# Determination of the biaxial strain in the (001) plane at which PtIrGe2 (Pmc2_1) attains a specified in-plane stress

For PtIrGe2 (Pmc2_1), runs with PET-OMat-S in UPET 0.3.1 were used to locate the biaxial strain in the (001) plane that gives an in-plane stress of −2.5 GPa ± 0.4 GPa. Calculations are available only at the following settings: -1.6, -0.8, +0.8 and +1.6 %.

Starting at +1.6 %, the value obtained is 3.1 GPa. As more stretching needs more tensile stress, and the value obtained so far was too high, the search continued with −0.8 %. The result was −1.8 GPa. The direction was correct, but the target was not yet reached. At −1.6 %, the result is −3.6 GPa. For this entry no available setting is accepted. The target, −2.5 GPa, falls between the results at −1.6 % and −0.8 %, two neighbouring settings, and neither is within the tolerance. The closest value, −1.8 GPa, comes from −0.8 %. On a straight line between the two results the target corresponds to about −1.11 %.